The biaxial strain in its plane at which the band gap of GeBi2Te4 (single layer) attains 0.09 eV, to within 0.04 eV, is to be determined. For this purpose, calculations are carried out with PBEsol using the unnamed code. The settings open to calculation are restricted to 0, +1, +2 and +4 %.

A first calculation is made at +1 %, giving 0.30 eV. This exceeds the target, but one run alone does not reveal how the value responds to the setting. A second run at +4 % gives 0.00 eV.

As the target lies between the results for +1 % and +4 %, the setting +2 % is taken in between, where 0.19 eV is obtained. The target of 0.09 eV lies between the results for the neighbouring settings +2 % and +4 %, but neither result falls within the tolerance. The closest is obtained at +4 %, with 0.00 eV. A linear interpolation between the two results reaches the target at about +3.1 %.